# SnSO4 (Pnma) and pressure: a step-by-step search for a wanted lattice parameter c

In this example we want to find the pressure at which the lattice parameter c of SnSO4 (Pnma) comes to 6.91 Å, within 0.02 Å. We answer this with calculations using rVV10 in the unnamed code. Only 0, 3, 6 and 9 GPa are available as settings for the runs, and any answer must be chosen from among them.

To get started, we calculate at 0 GPa and obtain 7.07 Å.

Since the result so far is too high and since pressure usually shortens the lattice parameters, the sensible next step is 3 GPa. Running it gives 6.91 Å.

This is close enough to 6.91 Å to count as a match, so no further runs are needed. In total we made two runs.